Shear strain between [010] and [100] as a control parameter for the mean nearest-neighbour distance of MnCdTe2 (Pmmm)

For MnCdTe2 (Pmmm), the shear strain between [010] and [100] required to bring the mean nearest-neighbour distance to 2.8789 Å, within 0.0030 Å, was established by a series of PBEsol calculations with GPAW. Only the settings 0, +1.2, +2.4 and +3.6 % could be sampled in the calculations.

A value of 2.9143 Å resulted from the initial run at 0 %.

The first run sat at the edge of the available settings and exceeded the target. The search therefore moved inward to +2.4 %, where the result was 2.8794 Å.

The target of 2.8789 Å is thus met within the tolerance, and the search was concluded after two runs.